We want to find, among 10 crystals of two elements, a crystal with an effective electron mass of 0.084 mₑ, allowing 0.010 mₑ either way. The effective electron mass is calculated one candidate after another with PW91 in GPAW 26.7.0. The table below lists, for each candidate, the band gap obtained in earlier calculations.

\begin{tabular}{lr}
\hline
candidate & band gap (eV) \\
\hline
InP (zinc blende) & 0.4 \\
ZnS (zinc blende) & 2.0 \\
AlN (wurtzite) & 4.1 \\
MgTe (wurtzite) & 2.4 \\
Mg3As2 (Pn-3m) & 0.6 \\
CaSe (rock salt) & 2.1 \\
ZnSe (zinc blende) & 1.1 \\
SrSe (rock salt) & 2.3 \\
Mg3P2 (Pn-3m) & 1.1 \\
MgSe (wurtzite) & 2.6 \\
\hline
\end{tabular}

Among crystals of two elements, earlier results show that a larger band gap mostly goes with a larger effective electron mass. This trend helps us decide which candidate to try next.

We start with CaSe, for which the calculation gives 0.407 mₑ. This is too high, so we turn to a crystal with a smaller band gap: InP, whose band gap is 0.4 eV. It gives 0.035 mₑ. From a linear estimate through the last two results, the target should lie at a band gap near 0.6 eV. Of the candidates still open, Mg3As2 at 0.6 eV is nearest. It gives 0.080 mₑ. This is the crystal we were looking for, and it took three runs to find it.